### Selecting among crystals that contain aluminium by effective hole mass

Among 12 crystals that contain aluminium, one is to be found whose effective hole mass equals 0.7 mₑ within a tolerance of 0.1 mₑ. The candidates are calculated one after another, with PBEsol in VASP. The table below lists the minimum direct gap of the candidates, taken from earlier calculations.

\begin{tabular}{lrr}
\hline
candidate & structure & minimum direct gap (eV) \\
\hline
AlGaCu2Te2Se2 & C2 & 0.41 \\
LiLu4AlSe8 & F-43m & 0.60 \\
AlB2AsP2 & I-4m2 & 0.55 \\
YAlO3 & P3m1 & 3.05 \\
Al2GaInSb4 & Cm & 0.38 \\
Al2GaIn2Sb5 & Imm2 & 0.31 \\
Zn2Al3InO8 & R-3m & 2.90 \\
Al3Ga3InSb7 & Cm & 0.46 \\
AlGaIn2O6 & R-3 & 1.97 \\
AlBN2 & R-3m & 3.44 \\
Al2GaIn2P5 & Cm & 1.61 \\
YAl2InN4 & R3m & 1.84 \\
\hline
\end{tabular}

Earlier results for crystals that contain aluminium show that those with a larger minimum direct gap mostly have a larger effective hole mass. This is used to guide the choice of the next candidate.

A first calculation is made for AlGaCu2Te2Se2, giving 0.2 mₑ.

The value lies below the target. A candidate with a larger minimum direct gap is therefore needed, and Al2GaIn2P5, with 1.61 eV, is calculated, giving 0.2 mₑ.

As the result is too low, Zn2Al3InO8 is taken next, its minimum direct gap of 2.90 eV being larger. The calculation gives 1.8 mₑ.

A straight-line estimate gives a minimum direct gap of approximately 2.01 eV for the target. Of the candidates left, AlGaIn2O6 lies nearest, at 1.97 eV, and a value of 1.4 mₑ is found.

Since the result exceeds the target, the next candidate should have a smaller minimum direct gap. YAl2InN4 is chosen (1.84 eV), and 0.7 mₑ is obtained.

Since the target of 0.7 mₑ is met within the tolerance, this crystal is taken as the answer.